At which biaxial strain in the (0001) plane does the maximum zone-centre phonon frequency without LO shift of VMoN2 (P-6m2) come to 545.32 cm⁻¹, within 2.00 cm⁻¹? We answer this with MACE-MPA-0 calculations in MACE 0.3.16. Runs are available at -1, 0, +1 and +2 % and at no other setting.

The first run, at 0 %, gives 569.09 cm⁻¹. Since the value exceeds the target and one run gives no direction, we add a run at −1 %. It returns 583.33 cm⁻¹. The last two runs define a straight line that hits the target at about +1.7 %. We calculate at the nearest available setting, +2 %, which gives 544.22 cm⁻¹. That meets the target of 545.32 cm⁻¹ within the tolerance, and the search stops after three runs.

We collect all runs in the following table, in the order in which they are made.

| strain (%) | max. phonon at Γ, no LO shift (cm⁻¹) |
|---|---|
| 0 | 569.09 |
| −1 | 583.33 |
| 2 | 544.22 |